This entry searches 8 crystals that contain tin for an effective electron mass of 0.463 mₑ within 0.010 mₑ. Each candidate is calculated in turn with PBE in CP2K. The crystal structures were relaxed beforehand with r2SCAN. For each candidate, the minimum direct gap is known from earlier calculations:

```
candidate  structure  minimum direct gap (eV)
Tl2SnCl6       Fm-3m                      2.4
NaLaSn2O6      I-42m                      1.9
Y2SiSnO7          Cm                      4.0
Si2SnO6         C2/c                      3.3
K2SnCl6        Fm-3m                      2.4
Si3SnO8         Fmm2                      3.6
SiGeSn2O8       Pmmm                      1.2
HfSiSn2O8       Pmmm                      1.6
```

The candidates are crystals that contain tin. Earlier results for crystals that contain tin indicate that a larger minimum direct gap mostly comes with a larger effective electron mass, and this guides which candidate is tried. A first calculation for Y2SiSnO7 yields 0.526 mₑ. This is too high, so a crystal with a smaller minimum direct gap is next: Si3SnO8, with 3.6 eV. It gives 0.869 mₑ. With Si3SnO8, the result moved the wrong way despite its minimum direct gap. Other factors play a part, and the search goes on. The next candidate, HfSiSn2O8, has a smaller minimum direct gap of 1.6 eV and gives 0.281 mₑ. Too low: the search moves to a larger minimum direct gap, choosing K2SnCl6 (2.4 eV). The result is 0.461 mₑ. The value lies within the tolerance, so this crystal is the answer to the search.